# Locating the strain along [010] under uniaxial stress that gives Zn3SeS2 (C222) a chosen density

Calculations with PBE, run in Quantum ESPRESSO 7.5, are used to find the strain along [010] under uniaxial stress at which Zn3SeS2 (C222) has a density of 4.95 g/cm³ to within 0.01 g/cm³. Runs can be performed only at -2.4, -1.2, 0, +1.2 and +2.4 %.

The search starts at +2.4 %, which gives 4.84 g/cm³. +1.2 % is chosen next because the value is too low and stretching a crystal usually lowers its density. It gives 4.87 g/cm³. Drawing a straight line through the last two results gives about -2.0 %, so the next run is at -2.4 %, the nearest setting. It gives 4.95 g/cm³. This is within the tolerance, so the search ends.

All runs described above are listed below in the order in which they were carried out.

| strain (%) | density (g/cm³) |
|---|---|
| 2.4 | 4.84 |
| 1.2 | 4.87 |
| -2.4 | 4.95 |